### Target elastic constant C12 among crystals with the rock-salt structure

Target: elastic constant C12 of 144 GPa (tolerance 2 GPa). Candidates: 12 crystals with the rock-salt structure. Method: LAK, VASP 6.6.1, one candidate per run. Table: volume per atom per candidate, from earlier calculations.

```
candidate  volume per atom (Å³)
MgO                        9.28
LiBr                      20.78
YN                        15.05
TaC                       11.34
ScN                       11.62
HfC                       12.67
ZnO                       10.11
HfN                       11.76
TaN                       10.93
TiN                        9.76
NiO                        9.52
ZrN                       12.39
```

Earlier results for crystals with the rock-salt structure show that those with a larger volume per atom mostly have a lower elastic constant C12. This guides the choice of candidates.

Candidate 1: TaC, result 131 GPa.

Too low. Next candidate with a smaller volume per atom: ZnO (10.11 Å³), result 151 GPa.

Linear estimate from the last two results: volume per atom ≈ 10.54 Å³. Nearest remaining candidate: TaN (10.93 Å³), result 144 GPa.

This is the crystal being searched for, and the search ends.